**How the thickness of a film with (100) faces sets the mean nearest-neighbour distance of HfO2 (P4_2/mnm)**

Calculations with MACE-MPA-0, run in MACE, are used to find the thickness of a film with (100) faces that brings the mean nearest-neighbour distance of HfO2 (P4_2/mnm) to 2.017 Å, allowing 0.001 Å either way. Only certain settings are open to the calculations here, namely 4.9, 7.3, 9.7 and 12.1 Å.

Starting at 12.1 Å, we obtain 2.038 Å.
The search began at an extreme setting, and the result came out too high. That leaves settings on one side only. Trying 7.3 Å next gives 2.017 Å.
The result is within the tolerance, so the search finishes after two runs.